**Determination of the pressure at which Sr2TaBiO6 (Pmm2) attains a prescribed volume per atom**

For Sr2TaBiO6 (Pmm2), the pressure is sought at which the volume per atom equals 15.5 Å³ within a tolerance of 0.1 Å³. The calculations are done with PET-OMAD-S+D3(BJ) in UPET 0.3.1. Only the settings 0, 2, 4 and 6 GPa are available for the runs.

The initial calculation at 0 GPa yields 16.0 Å³.

It is known that pressure lowers the volume per atom. As the value so far is too high, the next setting lies on the side this indicates, and the run at 2 GPa gives 15.6 Å³. The result agrees with the target of 15.5 Å³ within the tolerance, so the search is complete after two runs.